**Search over biaxial strain in the (001) plane for a target density of TaVSe5 (Pm)**

Using PBE+D3(BJ) in VASP 6.6.1, I searched for the biaxial strain in the (001) plane at which TaVSe5 (Pm) has a density of 5.223 g/cm³, within 0.010 g/cm³. The answer has to come from runs at -1, 0, +1 and +2 %, as I cannot run at any other setting.

The first run, at 0 %, gives 5.407 g/cm³.

The current value is too high. From physics, stretching a crystal usually lowers its density. The next setting is therefore +2 %, and there the value is 5.224 g/cm³.

That result lies close enough to the target of 5.223 g/cm³, and the search stops after two runs.